**Choosing pressure to set the volume per atom of CsF (rock salt)**

Using r2SCAN+rVV10 in VASP, I look for the pressure at which CsF (rock salt) reaches a volume per atom of 24.9 Å³, within 0.1 Å³. The settings I can compute are limited to 0, 1, 2, 3 and 4 GPa.

Starting at 3 GPa, I get 24.3 Å³.

The value so far is too low. Since pressure lowers the volume per atom, I moved to 2 GPa, which gives 24.9 Å³.

This meets the target within the tolerance, which ends the search after two runs.